A search is made among 13 crystals of space group P-3m1 that contain oxygen for a transverse speed of sound of 3.833 km/s, within 0.070 km/s. One candidate at a time is calculated, with PET-OMat-S in UPET.

The mean atomic mass of each candidate is already known and is listed below.

```
candidate   mean atomic mass (u)
LaScAl2O6                  33.38
Mn2NiO3                    36.09
MgNi2O3                    31.61
LaLuAl2O6                  46.38
Lu2O3                      79.59
CsMo2BiO8                  55.15
Ba2LaAl3O9                 42.57
BaSr2Fe3O9                 41.61
Zn2NiO3                    39.57
CaCdO2                     46.12
La2O3                      65.16
Y2O3                       45.16
Hf2VO6                     55.99
```

Previous results for crystals of space group P-3m1 that contain oxygen indicate that a higher mean atomic mass mostly comes with a lower transverse speed of sound. Candidates were chosen with this in mind.

For La2O3, taken first, the transverse speed of sound is 2.355 km/s. The value lies below the target. A lower mean atomic mass is therefore sought, and Zn2NiO3, at 39.57 u, gives 3.167 km/s. Since the last value falls short of the target, a candidate with a lower mean atomic mass is chosen. MgNi2O3 (31.61 u) gives 4.265 km/s. A linear estimate from the last two results places the target near a mean atomic mass of 34.74 u. The closest remaining candidate, Mn2NiO3 at 36.09 u, gives 3.670 km/s. The last two results, joined by a straight line, point to a mean atomic mass of about 34.86 u. Nearest among those left is LaScAl2O6 (33.38 u), which gives 3.840 km/s. This crystal matches the target, so the search is stopped. Total: five runs.